This search looked for the share of Te replaced by Se that gave ZnCu2GeTe4 (I-4) a density of 5.85 g/cm³, within 0.02 g/cm³. The density was calculated with r2SCAN, using the unnamed plane-wave code. The only settings at which runs could be carried out were 0, 25, 50, 75 and 100 %.

The search began at 0 %, with a result of 5.92 g/cm³. Since the first run had been at the end of the available settings and its value was too high, the remaining candidates all lay on one side. Running 50 % next gave 5.77 g/cm³.

The last two runs, joined by a straight line, pointed to about 23 %. Since the nearest available setting was 25 %, the run was made there. It gave 5.85 g/cm³. The result was within the tolerance, and the search ended here after three runs.